### Screening the minimum direct gap of crystals of four elements

To find a crystal with a minimum direct gap of 6.04 eV within 0.20 eV among 11 crystals of four elements, candidates are calculated one after another with HSE06@PBE in GPAW 26.7.0. Before these calculations, the geometries were relaxed with LDA. For all candidates, the mean atomic mass is available beforehand:

| candidate | mean atomic mass (u) |
|---|---|
| ZnCdW2O8 (P2) | 56.12 |
| AlGaInAs3 (P3m1) | 72.72 |
| Li2NbBiO6 (R-3) | 41.18 |
| Rb2CdSe2O6 (R-3m) | 48.84 |
| Zr2TeSO2 (P2_1) | 62.35 |
| Ca2TaAlO6 (I4/m) | 38.41 |
| Mg3Cd4HgS8 (Pm) | 61.23 |
| Al2GaInS6 (R3) | 43.09 |
| AlGaInN3 (P2_1) | 42.26 |
| Ga4Hg11P4Cl16 (C2/m) | 90.76 |
| BaCdPF (P4/nmm) | 74.93 |

Among crystals of four elements, a higher mean atomic mass mostly goes with a smaller minimum direct gap, according to earlier results. The search uses this trend to pick the next candidate. The search opens with Li2NbBiO6, at 3.48 eV. Since the result falls short of the target, the next choice is Ca2TaAlO6, whose mean atomic mass of 38.41 u is lower. It yields 6.03 eV. This is the crystal that matches 6.04 eV, found after two runs.